Among 11 crystals of four elements, which has an electronic permittivity of 2.77, within 0.10? To find out, we calculated the electronic permittivity of one candidate at a time with r2SCAN in the unnamed plane-wave code. All structures were taken from an earlier relaxation with PBE.

The following table lists the minimum direct gap of each candidate, taken from earlier calculations.

| candidate | structure | minimum direct gap (eV) |
|---|---|---|
| Al2Ga3InN6 | P-4m2 | 1.75 |
| NaLiBrCl | R3m | 5.27 |
| ZnAl6SiN8 | Pm | 4.35 |
| YScInN3 | P3m1 | 2.45 |
| Sc3AlGa2N6 | Cm | 2.86 |
| SrCaNCl | R3m | 2.47 |
| ScAlIn2N4 | Cm | 1.48 |
| LiInTl2F6 | Fm-3m | 4.54 |
| Pb2BrClF2 | P4mm | 3.46 |
| LiGaAsCl | I2_12_12_1 | 1.46 |
| Na4MgTe2Cl2 | I4/mmm | 1.93 |

Earlier results for crystals of four elements show that those with a larger minimum direct gap mostly have a lower electronic permittivity. We use this to guide the choice of candidates.

1. For the first candidate, Na4MgTe2Cl2, the calculation yields an electronic permittivity of 4.03.
2. The value lies above the target. A crystal with a larger minimum direct gap is therefore next: Sc3AlGa2N6, whose minimum direct gap is 2.86 eV. It gives 5.85.
3. The result for Sc3AlGa2N6 moved away from the target, against the rule of thumb, so the minimum direct gap is not all that matters here. The search continues nonetheless. Since the result is too high, we moved to a larger minimum direct gap and calculated LiInTl2F6 (4.54 eV), obtaining 2.94.
4. Since the result is too high, we moved to a larger minimum direct gap and calculated NaLiBrCl (5.27 eV), obtaining 2.74.

This crystal satisfies the target of 2.77, which ends the search.